# Finding the biaxial strain in the (001) plane that gives MgZnCd2O4 (Pm) a target mean nearest-neighbour distance

Question: at which biaxial strain in the (001) plane does the mean nearest-neighbour distance of MgZnCd2O4 (Pm) come to 2.048 Å, within 0.001 Å? I answer it with MACE-MPA-0 calculations in MACE. My choice is limited to 0, +1.2, +2.4 and +3.6 %.

I begin with +1.2 % and get 2.052 Å. Current result: too high. Because stretching a crystal usually moves its atoms apart, the next setting is 0 %. It gives 2.048 Å. That meets the target of 2.048 Å, and I end the search.